For AlH3 (R-3c), the aim is to find the strain along [0001] under uniaxial stress at which the minimum direct gap comes to 4.58 eV within 0.02 eV. Calculations with G0W0@PBE, carried out in VASP 6.6.1, settle the matter. It should be said that the structures were not relaxed in these calculations but had been relaxed beforehand with PBE. The search is confined to the settings -2, -1, 0, +1 and +2 %, since these are the only ones at which a run can be made.

A first calculation at -1 % yields 4.49 eV. The value is below the target, and a single run leaves open which way to go. A further run is therefore made at +1 %, with the result 4.29 eV.

Taking the last two results as lying on a straight line gives an estimate of about -1.9 % for the target. The closest setting available is -2 %, where the calculation gives 4.58 eV. This lies within the tolerance, and the search ends here.